At which pressure does Ba2ZrTiO6 (P4/mmm) reach a lattice parameter c of 7.9793 Å, within 0.0070 Å? I worked this out with rigid-ion Morse calculations in LAMMPS 22 Jul 2025. Runs are possible at 0, 2.5, 5 and 10 GPa and at no setting in between.

Starting at 0 GPa, the calculation gave 8.0545 Å.

With the current value too high, and given that pressure usually shortens the lattice parameters, the sensible next step was 5 GPa. It produced 7.9831 Å.

With that, the target of 7.9793 Å is met within the tolerance, and the search is done.